Task: find the pressure at which the density of Ge2Sn2Se3S (Pm) reaches 5.62 g/cm³, within 0.03 g/cm³. Calculations with rev-vdW-DF2 in Quantum ESPRESSO. Runs are available only at 0, 1, 2, 3 and 4 GPa.

First run at 0 GPa gives 5.45 g/cm³. Value so far is too low. Since pressure raises the density, the next setting is 2 GPa, which gives 5.75 g/cm³. Estimate by straight line: 1.1 GPa. Next run at 1 GPa: 5.61 g/cm³. The result is close enough to 5.62 g/cm³. Search ends.